Question: at what biaxial strain in the (100) plane does the minimum direct gap of ZnGeN2 (Pna2_1) reach 1.709 eV, within 0.007 eV? I answered this with PBE calculations in GPAW. The setting can only take the values -1.5, -1, -0.5 and 0 %.

First run, at 0 %: 1.644 eV.

Too low at the extreme setting means the remaining settings are all on one side. The next run uses -0.5 % and returns 1.710 eV.

That is within the tolerance of the target, so the search stops here after two runs.